### Search over strain along [1-100] under uniaxial stress for a target mean nearest-neighbour distance of SrGa2 (P6/mmm)

Calculations with r2SCAN in VASP were used to find at which strain along [1-100] under uniaxial stress the mean nearest-neighbour distance of SrGa2 (P6/mmm) came to 2.8092 Å, within 0.0008 Å. Runs were possible only at 0, +1.5, +3 and +4.5 %.

The first calculation was done at +3 % and gave 2.8198 Å. At this point the result was too high. It is known that stretching a crystal usually moves its atoms apart, so the search moved to +1.5 %. This gave 2.8143 Å.

A straight line through the last two runs reached the target at about +0.1 %. The nearest available setting was 0 %, which gave 2.8088 Å. Since this lay within the tolerance, the search was complete.